Using Tersoff in LAMMPS, we look for the biaxial strain in the (0001) plane at which SiC (P6_3mc) has an in-plane stress of 6.1 GPa, give or take 2.0 GPa. The settings we can compute are limited to -2, -1, +1 and +2 %.

To begin with, we calculate at +2 % and get 10.9 GPa. The value so far is too high. Since more stretching needs more tensile stress, the next setting to try is -1 %, which gave -38.3 GPa. The results at -1 % and +2 % bracket the target. We pick +1 %, between the two, and get 5.6 GPa. With that, the result is within the tolerance and the search is done.